Objective: identify which of 12 crystals that contain nitrogen has a transverse speed of sound of 3.097 km/s, within 0.060 km/s. The transverse speed of sound is calculated with SevenNet-0+D3(BJ) in SevenNet, one candidate at a time.

The mean atomic mass of each candidate is already known and is listed below.

| candidate | mean atomic mass (u) |
|---|---|
| TaNbN2 (Imm2) | 75 |
| GaAlN2 (P3m1) | 31 |
| YScGaN3 (P3m1) | 41 |
| Y2ScInN4 (R3m) | 49 |
| YScInN3 (P3m1) | 48 |
| Y6ScInN8 (R-3m) | 50 |
| YScAlN3 (P3m1) | 34 |
| Zn4Si3GeN8 (P1) | 33 |
| GaInN2 (P3m1) | 53 |
| SiSnN2O (Cc) | 38 |
| Y4AlGaIn4N10 (P2/m) | 53 |
| AlN (wurtzite) | 20 |

Guide for crystals that contain nitrogen: a higher mean atomic mass mostly means a lower transverse speed of sound, according to earlier results.

The first candidate is SiSnN2O, with a transverse speed of sound of 3.222 km/s.

The result is above the target, so the next candidate has a higher mean atomic mass: YScGaN3, at 41 u. It gives 3.574 km/s.

The value for YScGaN3 is further from the target than before, which the rule of thumb does not predict. Other factors besides the mean atomic mass apply, and the search proceeds. Since the value exceeds the target, Y6ScInN8 is chosen next for its higher mean atomic mass of 50 u. Result: 3.708 km/s.

Contrary to expectation, the result for Y6ScInN8 moved away from the target. This shows that the mean atomic mass does not account for everything. The search continues from here. Since the value exceeds the target, GaInN2 is chosen next for its higher mean atomic mass of 53 u. Result: 3.113 km/s.

This crystal meets the target of 3.097 km/s within tolerance. The search ends after four runs.